**Tuning the ionisation energy of MoSe2 (P6_3/mmc) by number of layers**

The workflow varies the number of layers for MoSe2 (P6_3/mmc). It stops when the calculated ionisation energy is within 0.020 eV of 4.903 eV. All runs use PBE+D3(BJ) in VASP. Calculations are restricted to the settings 1, 2, 3 and 5 layers.

A first calculation is made at 3 layers. It returns 4.960 eV. This value is too high. A single run does not show which direction lowers it. A second run is therefore made at 1 layer. It gives 5.280 eV.

The change moved the value away from the target. The next run therefore goes the other way, to 5 layers. It gives 4.917 eV. This value lies within the tolerance. The search is complete after three runs.